Which of 12 crystals of space group P3m1 has a volume per atom of 24.67 Å³, within 0.70 Å³? Candidates were calculated one at a time with SevenNet-l3i5 in SevenNet. The candidates, with their mean atomic mass as already known:

| candidate | mean atomic mass (u) |
|---|---|
| MgCd3Cu2O6 | 48.7 |
| ZnHgTeSe | 118.1 |
| La2HSeSF | 68.1 |
| VInC2 | 47.4 |
| Ge7Sn | 78.4 |
| VGaC2 | 36.2 |
| ZnPbTeSe | 119.8 |
| MnZnTeO | 66.0 |
| MnCdS2 | 57.9 |
| NbSi3C4 | 28.2 |
| RuWCN | 77.7 |
| YAuSO | 83.5 |

The candidates were ordered using earlier results for crystals of space group P3m1: in those, a higher mean atomic mass mostly meant a larger volume per atom. NbSi3C4 came first and gave a volume per atom of 11.36 Å³. The value was below the target. A higher mean atomic mass was needed, and Ge7Sn, at 78.4 u, gave 25.15 Å³. This one fell within the tolerance and was taken as the result of the search for 24.67 Å³.